Target: an orbital moment of the most magnetic element of 0.0592 μB, within 0.0020 μB, among 8 crystals of space group P4/mmm. Each candidate is calculated in turn with PBEsol in the unnamed plane-wave code. Values of maximum atomic spin moment from earlier calculations are given for each candidate in the table below.

```
candidate   max. spin moment of an atom (μB)
ZnFe2Co4Si                             2.784
Mn4Co3Pt                               3.289
Mn4FeCo3                               2.686
Mn4Co3Ni                               3.130
CrPdPt2                                2.687
CoNiPt4                                1.997
Mn4Co3Pd                               3.381
MnIr                                   1.992
```

Among crystals of space group P4/mmm, a larger maximum atomic spin moment has mostly gone with a lower orbital moment of the most magnetic element in earlier results. The choice is guided by this.

1. A first calculation, for CoNiPt4, gives 0.0484 μB.
2. The result is too low, so a crystal with a smaller maximum atomic spin moment is taken next: MnIr, with 1.992 μB. It gives 0.0601 μB.

With 0.0601 μB, MnIr meets the target. This took two runs.